### Crystals that contain silicon: looking for a given elastic constant C12

Out of 11 crystals that contain silicon, we want one whose elastic constant C12 comes to 149.5 GPa, with a tolerance of 4.0 GPa. The elastic constant C12 is computed with PET-OMat-S in UPET, one candidate after another.

Here are the formation energies of the candidates, all from earlier calculations.

```
candidate,structure,formation energy (eV/atom)
Ni6SiTe2,I4mm,-0.28
Si2SnC3,P3m1,0.23
TiPt6Si2,P-6,-0.65
GaAu6Si2,P-62m,0.07
Ti2RuSi2,P4/mbm,-0.80
SrIn2Si2,I4/mmm,-0.09
Si5Sn3,P-43m,0.15
VSiC2,R3m,0.07
Si3Ge2Sn5,R3m,0.17
TaSi2,P6_422,-0.47
Ni6SiS2,I4mm,-0.37
```

We can use a trend from earlier results here. For crystals that contain silicon, those with a higher formation energy mostly have a lower elastic constant C12. The search begins with Si2SnC3. Its elastic constant C12 is 72.8 GPa. To bring the result up, we choose Ni6SiTe2, whose formation energy of -0.28 eV/atom is lower. Its result is 63.2 GPa. The result for Ni6SiTe2 breaks the rule of thumb, a reminder that the formation energy is not the only factor. The search continues. Since the result is too low, the next candidate should have a lower formation energy. We take Ti2RuSi2 (-0.80 eV/atom) and get 150.5 GPa. This is the one we were looking for, found after three runs.